## Screening crystals that contain iodine for a target band gap

Which of 12 crystals that contain iodine has a band gap of 2.215 eV, within 0.060 eV? We calculate the band gap for one candidate at a time with PBEsol in GPAW 26.7.0 with local orbitals.

Known mean atomic mass of each candidate:

```
candidate        mean atomic mass (u)
Cu2HgI4 (P-42m)                 119.3
Zn2AsI (P3m1)                    83.1
Ti2INF2 (Pmmm)                   45.8
SrCdAsI (Pmm2)                  100.5
InCuI4 (R-3m)                   114.3
Cu2ICl (P3m1)                    72.4
FeBiI (Pmn2_1)                  130.6
Mn2PI (P3m1)                     66.9
Cu2IF (P3m1)                     68.2
PbI2 (Pnma)                     153.7
Li2HgI4 (P-42m)                 103.2
Ag2HgI4 (P-42m)                 132.0
```

The search relies on a rule for crystals that contain iodine. From earlier results, those with a higher mean atomic mass mostly show a larger band gap. First candidate: Mn2PI. Result: 0.000 eV. This falls short. The next candidate, PbI2, has a higher mean atomic mass of 153.7 u. Its result is 2.247 eV. This is the one that was looked for. The search stops after two runs.